Using VASP with PBEsol, we search for the biaxial strain in the (001) plane that brings the mean nearest-neighbour distance of Na2PtH4 (I4/mmm) to 1.8889 Å within 0.0006 Å. The accessible settings are restricted to -1, 0, +1 and +2 %.

The run at 0 % returns 1.8875 Å. The result so far is too low. Given that stretching a crystal usually moves its atoms apart, +1 % is run next and yields 1.8905 Å. No available setting reaches the target of 1.8889 Å within tolerance. The results for the neighbours 0 % and +1 % lie on either side, with 0 % closest at 1.8875 Å. A straight line between them meets the target at about +0.5 %.